Searching among crystals of three elements for a given minimum direct gap

Which of 8 crystals of three elements has a minimum direct gap of 2.9 eV, within 0.2 eV? The minimum direct gap is calculated for one candidate at a time with mBJ in VASP. The geometries come from an earlier relaxation with PBEsol. The table below gives the mean atomic mass of every candidate, which is known in advance.

| candidate | structure | mean atomic mass (u) |
|---|---|---|
| LiCoO2 | R-3m | 24.47 |
| Y3SiF5 | P-62m | 43.31 |
| Li2TiF6 | P4_2/mnm | 19.53 |
| Ca6SnO8 | Fm-3m | 32.48 |
| Ga4As3P | Amm2 | 66.83 |
| ScInO3 | R3c | 41.55 |
| TiGe3O8 | C2/m | 32.81 |
| GaBAs2 | R3m | 57.59 |

For crystals of three elements, earlier results suggest that the minimum direct gap is mostly smaller where the mean atomic mass is higher. The choice of candidates follows this trend.

Starting with GaBAs2, the minimum direct gap comes out at 0.8 eV.

The value falls short of the target. Next is Ca6SnO8, which has a lower mean atomic mass (32.48 u), and it gives 5.6 eV.

On a straight line through the two latest results, the target corresponds to a mean atomic mass near 46.60 u. Next is Y3SiF5, the closest of those left at 43.31 u. It gives 1.5 eV.

A linear estimate places the target at a mean atomic mass of about 39.61 u. The nearest candidate still available is ScInO3, with 41.55 u, and its result is 4.8 eV.

The search ended without a match. Judging by the results so far and the rule that guided the search, the wanted crystal should have a mean atomic mass between 41.55 u and 43.31 u, but none of the untried candidates falls in that range. The closest result was that of Y3SiF5, at 1.5 eV.